Which of 8 films with (110) faces that contain arsenic has an electron affinity of 4.739 eV, within 0.040 eV? We calculated the electron affinity with PBE in CP2K, one candidate at a time. Values of the mean nearest-neighbour distance from earlier calculations are collected for all candidates in the following table.

| candidate | crystal structure | film | mean nearest-neighbour distance (Å) |
|---|---|---|---|
| In2AsP(110) | – | 8 Å, As at the surface | 2.57 |
| Ge6As2N4O3(110) | – | 9 Å, As at the surface | 1.88 |
| AlAs(110) | zinc blende | 6.1 Å | 2.47 |
| Cd2As2O7(110) | C2/m | 16.7 Å | 1.82 |
| BAs(110) | zinc blende | 15.2 Å | 2.07 |
| In2AsN(110) | – | 9 Å, N at the surface | 2.32 |
| InAs(110) | zinc blende | 8.7 Å | 2.67 |
| In2SbAs(110) | – | 9 Å, As at the surface | 2.75 |

For films with (110) faces that contain arsenic, earlier results indicate that the electron affinity is mostly smaller where the mean nearest-neighbour distance is larger. The search made use of this relation. We began with In2AsP(110), for which the electron affinity is 3.812 eV. Since the result is too low, BAs(110), whose mean nearest-neighbour distance is smaller at 2.07 Å, was calculated next, giving 4.719 eV. This crystal thus satisfies the target of 4.739 eV within the tolerance and is the one sought.